Our goal is a crystal with an ionisation energy of 5.51 eV, within 0.05 eV, among 12 films that contain phosphorus. With PBEsol in Quantum ESPRESSO, we calculate one candidate at a time until we find one. The following table shows the band gap for each candidate, as obtained in earlier calculations.

```
candidate	crystal structure	film	band gap (eV)
Ga5As2P3(100)	C2	17.5 Å	0.95
Mg3P2(111)	Pn-3m	3.5 Å	1.15
Al2AsP(11-20)	R3m	9.9 Å	0.76
B10Sb2P3N5(11-20)	–	7 Å, Sb at the surface	0.36
AlGa2AsP2(100)	I-4m2	3.9 Å	1.73
MgZnPI(11-20)	P3m1	4.3 Å	2.25
Ga2InAs2P(100)	Imm2	4.1 Å	1.62
Ga5SbAs2P2(010)	Cm	4.0 Å	1.53
Ga3In2As3P2(010)	Imm2	4.1 Å	1.13
Al4InAs2P3(100)	Imm2	8.0 Å	1.07
AlGa2P3(100)	I-4m2	3.9 Å	1.98
AlBPN(11-20)	P3m1	9.5 Å	1.52
```

We can guide the search with a trend seen in earlier results for films that contain phosphorus: where the band gap is larger, the ionisation energy is mostly higher as well.

1. We begin the search with AlGa2P3(100), obtaining an ionisation energy of 5.74 eV.
2. The result lies above the target. Following the rule of thumb, we pick a crystal whose band gap is smaller, namely AlGa2AsP2(100) (1.73 eV), and obtain 5.46 eV.

This crystal is therefore the one we were looking for, and the search ends here.